This search covers 10 crystals that contain tungsten. The target formation energy is -0.08 eV/atom, with a tolerance of 0.02 eV/atom. One candidate at a time is calculated with PET-OMAD-S, using UPET.

Earlier calculations give the mean nearest-neighbour distance of each candidate. The table lists them.

| candidate | structure | mean nearest-neighbour distance (Å) |
|---|---|---|
| VW3N4 | P-6m2 | 2.1410 |
| WPb3S6 | Fm-3m | 2.6146 |
| W2N | R-3m | 2.1549 |
| W3Mo2 | I4/mmm | 2.7209 |
| Ta2WMo2 | C2/m | 2.7318 |
| ZrWC2 | P-6m2 | 2.2344 |
| TiNbAl2W2C2 | P3m1 | 2.2766 |
| WS2 | rutile | 2.3555 |
| TaWMoN3 | P-6m2 | 2.1723 |
| NbWMo2Si8 | I-4m2 | 2.6120 |

For crystals that contain tungsten, earlier results link mean nearest-neighbour distance and formation energy. When the mean nearest-neighbour distance is larger, the formation energy is mostly higher as well. This guides the search.

First, TaWMoN3 is calculated. Its formation energy is -0.73 eV/atom.

Since the result is too low, the next candidate has a larger mean nearest-neighbour distance. It is Ta2WMo2, whose mean nearest-neighbour distance is 2.7318 Å. The calculation gives -0.08 eV/atom.

The value meets the target of -0.08 eV/atom. The search ends with this crystal.